We determine the biaxial strain in the (0001) plane at which the density of VMoSe2S2 (P-6m2) reaches 5.56 g/cm³, within 0.01 g/cm³, using PBE+D3(BJ) calculations in GPAW 26.7.0. Calculations are available only at -1.5, -0.75, 0, +0.75 and +1.5 %.

A first run at 0 % returns 5.69 g/cm³. It is known that stretching a crystal usually lowers its density. As the result was too high, the search moved to +1.5 % and obtained 5.56 g/cm³. The target of 5.56 g/cm³ is thus met within the tolerance, and the search stops here.